# Finding the share of In replaced by Al that gives In4Sb3N (P-43m) the formation energy I want

The question is at which share of In replaced by Al the formation energy of In4Sb3N (P-43m) reaches −0.1437 eV/atom, within 0.0100 eV/atom, and PBE calculations in VASP are used to find it. The calculations can only be done at 0, 25, 50, 75 and 100 %, not at values in between.

The search begins at 50 %, which gives −0.0277 eV/atom. That is higher than wanted. To find out in which direction to move, a second run was done at 25 %, with the result 0.0377 eV/atom.

A straight line through the last two runs reaches the target at about 94 %. The nearest available setting is 100 %, which gives −0.1383 eV/atom. This is close enough to the target of −0.1437 eV/atom, and the search ends after three runs.